The goal is a transverse speed of sound of 1.82 km/s, within 0.04 km/s. There are 9 crystals that contain nickel to choose from, and each is calculated with SevenNet-0 in SevenNet 0.13.0 only when needed. The table below lists the volume per atom of every candidate, taken from earlier calculations.

```
candidate           volume per atom (Å³)
Ti2NiPtGe2 (P-4m2)                 16.61
FeNiAuPt (Pmmm)                    14.15
CoNiCu2 (Imm2)                     11.30
NiAs2O6 (P-31m)                    10.24
NiCu5O8 (R-3m)                     10.26
NiPtRu2Si4 (Pm)                    13.78
NiIr3Si2Ge2 (Fmm2)                 14.29
Ni2W (Cmcm)                        12.41
Ni2Mo (P6_3/mmc)                   12.13
```

Among crystals that contain nickel, earlier results show that a larger volume per atom mostly goes with a lower transverse speed of sound. We use this to choose the next candidate.

Starting with Ni2Mo, the result is 2.65 km/s.

Too high. A larger volume per atom is needed, so NiIr3Si2Ge2 (14.29 Å³) is next, giving 1.69 km/s.

Drawing a straight line through the last two results gives a volume per atom of about 14.00 Å³. The closest remaining candidate is FeNiAuPt, at 14.15 Å³, which gives 1.80 km/s.

Here the search ends, since this is the crystal we wanted.